## Picking one of the crystals of three elements by its mean nearest-neighbour distance

The question was which of 16 crystals of three elements had a mean nearest-neighbour distance of 2.278 Å, within 0.030 Å. We calculated the mean nearest-neighbour distance one candidate at a time, with PET-OMat-S in UPET 0.3.1.

The table below lists the known mean atomic mass of each candidate.

```
candidate            mean atomic mass (u)
MgSb2C2 (P-3m1)                     58.37
FeNiPd2 (P4/mmm)                    81.84
Co3Ni2Si10 (I4/mmm)                 38.34
Ti2SiSn (Pmmm)                      60.63
Si3GeC2 (P6_3mc)                    30.15
ZrRu5N6 (P-3m1)                     56.72
BaPtBi (P2_13)                     180.46
Ga3SbAs2 (Imm2)                     80.13
LaRu4Sb12 (Im-3)                   117.90
LaGdPd4 (F-43m)                    120.31
Zr2Ru3N5 (R-3m)                     55.57
Ti2SiTe6 (C2/m)                     98.82
ZrHf2C3 (I4/mmm)                    80.71
Si7Ge8C (Cm)                        49.35
GaIn3P4 (I-43m)                     67.26
SrPd2As2 (I4/mmm)                   90.06
```

Among crystals of three elements, a higher mean atomic mass had mostly gone with a larger mean nearest-neighbour distance in earlier results. We used this to choose.

The search began with Si3GeC2, which gave 1.993 Å.

Too low. The next candidate needed a higher mean atomic mass. GaIn3P4 had 67.26 u and gave 2.554 Å.

A linear estimate placed the target at a mean atomic mass of about 49.00 u. Among the remaining crystals, Si7Ge8C was closest at 49.35 u. It came out at 2.298 Å.

This was the crystal we were looking for. The search stopped.